### The pressure required for a target maximum zone-centre phonon frequency without LO shift of YAlO3 (cubic perovskite)

For YAlO3 (cubic perovskite), the pressure is sought at which the maximum zone-centre phonon frequency without LO shift comes to 793.6 cm⁻¹ within 5.0 cm⁻¹. The runs use PBE in VASP. Calculations are available only at the following settings: 0, 5, 10 and 15 GPa.

At 0 GPa, the first run yields 758.9 cm⁻¹. Because the first setting lay at the limit of the range and the value came out too low, only one side is left to search. The run at 10 GPa gives 822.8 cm⁻¹. A straight line through the last two runs reaches the target at about 5.4 GPa. The nearest available setting, 5 GPa, gives 792.6 cm⁻¹. The result meets the target of 793.6 cm⁻¹ within the tolerance, so no further run is needed. The search took three runs.